Among 12 crystals of three elements, one is to be found whose minimum direct gap equals 0.822 eV within a tolerance of 0.030 eV. The candidates are calculated one after another, with AM05 in SIESTA. All structures used here had been relaxed beforehand, with rev-vdW-DF2.

Values of mean atomic mass, already available for all candidates, are listed here.

| candidate | structure | mean atomic mass (u) |
|---|---|---|
| ZnSnO2 | C2/m | 54 |
| Sc2Ge2S5 | P-3m1 | 44 |
| Ge2Bi2Te5 | R3m | 133 |
| HgSnS2 | R3m | 96 |
| ZnSnSe2 | R-3m | 86 |
| GeSb2Se4 | R3m | 90 |
| ZnSnS2 | R-3m | 62 |
| W2Te3Se | P3m1 | 138 |
| CdSnS2 | R3m | 74 |
| ZnSnS2 | R3m | 62 |
| PbSnS2 | R3m | 98 |
| CrMoO6 | P2_1/m | 30 |

Earlier results for crystals of three elements show a tendency for a higher mean atomic mass to go with a smaller minimum direct gap, and this tendency guides the search.

For Sc2Ge2S5, taken first, the minimum direct gap comes out as 0.876 eV. A value above the target calls for a crystal with a higher mean atomic mass. The choice falls on ZnSnO2 (54 u), which yields 0.842 eV. The crystal sought has thus been found, after two runs.